The band gap across crystals of space group Fm-3m that contain fluorine and the search for a target value

Among 12 crystals of space group Fm-3m that contain fluorine, we look for a band gap of 5.50 eV, within 0.20 eV, and run G0W0@PBE in VASP on one candidate at a time. We take the crystal structures as relaxed with PBE and do not relax them again. The known mean atomic mass of all candidates appears in the table below.

| candidate | mean atomic mass (u) |
|---|---|
| Cs2CaHgF6 | 62 |
| Ag2SiF6 | 40 |
| K2SiF6 | 24 |
| Rb2NaYF6 | 40 |
| Cs2NaBiF6 | 61 |
| BiF3 | 66 |
| Rb2SiF6 | 35 |
| Cs2NaYF6 | 49 |
| Tl2SiF6 | 61 |
| Cs2RbInF6 | 58 |
| Cs2SiF6 | 45 |
| Cs2NaInF6 | 52 |

Earlier work on crystals of space group Fm-3m that contain fluorine shows the band gap mostly falling as the mean atomic mass rises, so candidates with a higher mean atomic mass are expected to have a smaller band gap.

For Cs2NaInF6, the first candidate, we obtain a band gap of 8.74 eV. Since the value lies above the target, we choose a higher mean atomic mass and calculate BiF3 (66 u), which gives 5.40 eV. This crystal meets 5.50 eV, and the search concludes.